This search varies the pressure for La2ScAlO6 (P4/mmm). The target is a mean nearest-neighbour distance of 2.060 Å, give or take 0.001 Å. The calculations use CHGNet 0.3.0 in the chgnet package. Runs are possible only at 0, 2, 4, 6 and 8 GPa.

At 4 GPa, the first run yields 2.072 Å. So far the result is too high. Since pressure usually brings the atoms closer together, the next run uses 8 GPa. The result is 2.060 Å. The tolerance is met, so the search ends. It took two runs in total.